At which strain along [001] under uniaxial stress does the minimum direct gap of MoTeS (Cm) come to 0.862 eV, within 0.007 eV? Runs with PBE+D3(BJ) in GPAW 26.7.0 were made to find out. The set of settings was fixed in advance at 0, +1.5, +3 and +4.5 %, so runs could be made at these values only.

The search began at 0 %, which gave 1.006 eV.
With the first run already at the end of the available settings and its result too high, only one side was left to search. The run at +1.5 % followed and gave 0.967 eV.
A straight line through the last two runs reached the target at about +5.5 %. The nearest setting available, +4.5 %, gave 0.864 eV.
The value lay within the tolerance, which ended the search.